At which biaxial strain in the (001) plane does BaCaMg4As4 (P2/m) have a mean nearest-neighbour distance of 2.7476 Å, within 0.0010 Å? We answer this question with PBEsol calculations in VASP. Only the settings -2.4, -1.6, -0.8 and 0 % are open to us for calculations.

At 0 %, our first run yields 2.7554 Å.

The current value is too high, and stretching a crystal usually moves its atoms apart. The next setting is therefore -0.8 %. It returns 2.7480 Å.

Since the value is within the tolerance, the search ends.